## BaS (rock salt): reaching a set mean nearest-neighbour distance by adjusting pressure

For BaS (rock salt), I want to know at which pressure the mean nearest-neighbour distance equals 3.150 Å to within 0.004 Å. I run VASP 6.6.1 with revTPSS at a series of settings to find out. My runs are restricted to 0, 1, 2 and 3 GPa.

My first calculation was at 0 GPa. The result is 3.207 Å. The value so far was too high. Since pressure usually brings the atoms closer together, I moved to 2 GPa, on the side this points to, and obtained 3.163 Å.

Drawing a straight line through the last two results, I estimate the target at roughly 2.6 GPa. I ran the closest available setting, 3 GPa, and got 3.142 Å. The results for 2 GPa and 3 GPa, two neighbouring settings, bracket the target of 3.150 Å, but both are outside the tolerance, so the search ends without a match. My closest result is 3.142 Å, for 3 GPa. A straight line between the two results meets the target at about 2.6 GPa.